### Finding the share of S replaced by N that gives ScS (rock salt) the density we want

The question here is at which share of S replaced by N the density of ScS (rock salt) reaches 4.27 g/cm³, within 0.04 g/cm³. We'll answer it with PET-OMAD-S calculations in UPET 0.3.1. We can only run it at 0, 25, 50, 75 and 100 %, so those are the settings to pick from.

We start at 50 % and get 4.02 g/cm³. The value is below the target, but one run doesn't tell us which way to move. At 100 % we get 4.40 g/cm³. If you draw a straight line through the last two points, it reaches the target near 83 %. So we go to 75 %, the closest available, and get 4.19 g/cm³. So the search ends without a match. The settings 75 % and 100 % sit next to each other and bracket 4.27 g/cm³, yet both miss the tolerance. The best we have is 75 % with 4.19 g/cm³, and interpolating linearly puts the target at roughly 85 %.